The task: find the pressure at which TaSbO5 (I4mm) has a minimum direct gap of 1.59 eV, give or take 0.01 eV. Each trial is a PBE calculation run in CP2K. For this exercise, a calculation can be done at 0, 1.5, 3 and 4.5 GPa, but not in between or beyond these values.

As a starting point we take 0 GPa, which gives 1.42 eV. We began at one end of the range and got a value below the target. The search can only continue in one direction now. Trying 1.5 GPa gives 1.49 eV. A linear estimate from the last two runs puts the target at roughly 3.6 GPa. The nearest setting we can use is 3 GPa, which gives 1.55 eV. A straight line through the last two runs reaches the target at about 4.0 GPa. The nearest available setting is 4.5 GPa, and it gives 1.59 eV. We are within the tolerance now, and the search stops.